**Which of the crystals of space group R-3m has the desired product of resistivity and mean free path?**

The question is which of 8 crystals of space group R-3m has a product of resistivity and mean free path of 48.9 ×10⁻¹⁶ Ω m², within 2.0 ×10⁻¹⁶ Ω m². The product of resistivity and mean free path was calculated for one candidate at a time, with r2SCAN in the unnamed code.

From earlier calculations, the volume per atom is already available for all candidates:

```
candidate,volume per atom (Å³)
Hf2InC,17.6
Sc2AsSe,20.5
Pt,15.4
Hf2AlC,16.5
Sc2GeTe,23.4
Hf2GaC,16.1
ZrVC2,10.9
BaSi2,27.5
```

The choice of the next candidate is guided by earlier results for crystals of space group R-3m, in which a larger volume per atom mostly coincided with a larger product of resistivity and mean free path. The first candidate is Sc2AsSe, with a calculated product of resistivity and mean free path of 15.1 ×10⁻¹⁶ Ω m². Since the result is below the target, I chose a crystal with a larger volume per atom, namely BaSi2 (27.5 Å³), which gave 49.9 ×10⁻¹⁶ Ω m². This is the crystal in question, and the search ends after two runs.